Selecting among films with (010) faces by ionisation energy

This section identifies which of 12 films with (010) faces reaches an ionisation energy of 5.27 eV to within 0.07 eV. Each candidate is calculated in turn with PW91 in SIESTA. The geometries entering these calculations had been relaxed with PBEsol. For each candidate, the band gap from earlier calculations is given below.

```
candidate         crystal structure                    film  band gap (eV)
Al2GaIn2As5(010)                 Cm                   8.3 Å          1.211
Pb3C3S2O7(010)                    –   8 Å, S at the surface          2.176
Ba2LaTaO6(010)                 C2/m                  12.1 Å          2.765
MgZnO2(010)                    C2/m                   7.5 Å          0.939
Cu2GeS3(010)                     Cc                  16.7 Å          0.540
Ga2In2As3P(010)                  Cm                   4.1 Å          1.738
LiAsSe2(010)                     Cc                   5.4 Å          0.998
Si7Sn(010)                     Cmm2        19.0 Å, H-capped          0.373
Sc2TiSiO7(010)                   Cm                   8.7 Å          3.877
PbCO3(010)                        –   8 Å, O at the surface          3.524
RbHfAgTe3(010)               P2_1/m                   8.3 Å          1.195
Pb3Se2C3O7(010)                   –  8 Å, Se at the surface          1.697
```

Among films with (010) faces, a larger band gap mostly goes with a higher ionisation energy, according to earlier results. The search uses this trend.

As the first candidate, Si7Sn(010) has an ionisation energy of 4.32 eV. The value is too low. We therefore turn to Ga2In2As3P(010), whose band gap is larger at 1.738 eV, and obtain 5.24 eV. It is the crystal that was looked for, and the search ends here.